# Setting the volume per atom of Na2BiSbO6 (R3) through the biaxial strain in the (0001) plane

For Na2BiSbO6 (R3), we look for the biaxial strain in the (0001) plane giving a volume per atom of 13.50 Å³, accepting results within 0.02 Å³. The calculations use r2SCAN in VASP. The workflow supports runs at the following settings only: -1, -0.5, 0, +0.5 and +1 %.

Starting at 0 % gives a value of 13.60 Å³. At this point the result is too high. It is known that stretching a crystal usually gives it more volume, so the search moves to -1 %, obtaining 13.42 Å³. A linear estimate from the last two results puts the target at roughly -0.56 %, so the next run is at -0.5 %. It gives 13.51 Å³. The result is close enough to 13.50 Å³, and the search stops here after three runs.